Among 13 crystals of space group C222, a crystal with a density of 2.6 g/cm³, within 0.2 g/cm³, is sought. Each density comes from a PET-OMAD-S calculation in UPET, done one candidate after another. Each candidate's mean atomic mass is known beforehand and shown in the table below.

\begin{tabular}{lr}
\hline
candidate & mean atomic mass (u) \\
\hline
Zn3CdP8 & 46 \\
Al8Cu3Ir & 50 \\
Ti2Si3Ge & 42 \\
ZrSi2O6 & 27 \\
AuSn8Sb & 127 \\
AgAuSn8 & 125 \\
TiSi2O6 & 22 \\
W2MoSn6 & 131 \\
Cd2HgTe3 & 135 \\
Zn6Te4SeS & 84 \\
Zn5TeSeS3 & 63 \\
Si2Ge3Pb & 80 \\
ZrHf2TiO8 & 52 \\
\hline
\end{tabular}

Among crystals of space group C222, a higher mean atomic mass has mostly gone with a higher density in earlier results. The search uses this as a guide. Starting with AuSn8Sb, the density comes out as 7.9 g/cm³. Since the result is too high, Zn3CdP8 is chosen for its lower mean atomic mass (46 u). It gives 4.1 g/cm³. ZrSi2O6 follows, as its mean atomic mass of 27 u is lower and the last result was too high. The result is 2.6 g/cm³. This matches the target of 2.6 g/cm³ within the tolerance, and after three runs the crystal sought has been found.